## Tuning the electron affinity of AlN (zinc blende) by thickness of a film with (110) faces

We look for the thickness of a film with (110) faces that brings the electron affinity of AlN (zinc blende) to 3.097 eV, within 0.020 eV, calculating each setting with PBE in Quantum ESPRESSO. The settings available for the runs are 4.7, 6.2, 7.8 and 9.3 Å, and no others.

At 7.8 Å, the first result is 3.178 eV. That is too high. One run does not show which way to go, so a second run follows at 6.2 Å. It gives 3.273 eV. The value moved away from the target, so we turn around and try 9.3 Å. The result is 3.089 eV. This is within the tolerance, so the search ends here.